**The share of Br replaced by I needed for a given lattice parameter a of Cs2SnPbBr6 (P4/mmm)**

To find the share of Br replaced by I at which Cs2SnPbBr6 (P4/mmm) has a lattice parameter a of 6.040 Å within 0.020 Å, runs at several settings are calculated with revPBE+D3(BJ) in SIESTA. Calculations are available only at 0, 66.7, 83.3 and 100 %.

A first run at 0 % yields 5.852 Å. At the first setting, which lies at the edge of the range, the value was too low. The search continues on the only side left, with 66.7 %, and the result is 6.042 Å. The target is reached within the tolerance, and the search finishes here.